The aim was to find the share of C replaced by Ge at which B4C (Cm) attained a formation energy of 0.2237 eV/atom within 0.0200 eV/atom. Calculations were performed with PBEsol in GPAW 26.7.0. Only the settings 0, 33.3, 66.7 and 100 % were available for the calculations.

The search began at 0 %, which gave -0.1075 eV/atom. An extreme setting was used first, and its result was too low. This left settings on one side only. Of these, 66.7 % was calculated next, with a result of 0.1304 eV/atom. Drawing a straight line through the last two points gave an estimate of about 93 %. The nearest available setting was 100 %, which gave 0.2346 eV/atom. The result was accordingly accepted as matching the target of 0.2237 eV/atom, and the search was stopped.